We searched 10 films that contain oxygen for one with an ionisation energy of 7.2 eV, within 0.1 eV. Each candidate was calculated in turn with PBE0@PBE in GPAW 26.7.0. We took the structures from earlier relaxations with r2SCAN. We list below the band gap of each candidate. The values come from earlier calculations.

```
candidate,crystal structure,film,band gap (eV)
SnSiO4(010),Cmmm,9.7 Å,3.93
TaNO(001),C2/m,6.4 Å,3.99
Al2SiGeO7(010),Cm,11.8 Å,5.59
ZrSiO4(110),I4_1/amd,4.7 Å,6.67
CsClO4(001),F-43m,4.0 Å,7.84
LaSO(110),Cmce,10.9 Å,3.63
K2HBrO(100),P2_1/m,12.6 Å,5.67
HfNbNO3(100),P2_1,9.9 Å,4.80
MgGeO2(001),Pnma,15.1 Å,2.98
Nb2O5(010),Pmmn,19.3 Å,3.89
```

We guided the choice by a trend seen in earlier results for films that contain oxygen. Those with a larger band gap mostly show a higher ionisation energy.

We began with MgGeO2(001), which gives 6.1 eV. The value is too low. The next candidate, TaNO(001), has a larger band gap of 3.99 eV and gives 7.2 eV. This is the crystal that was sought.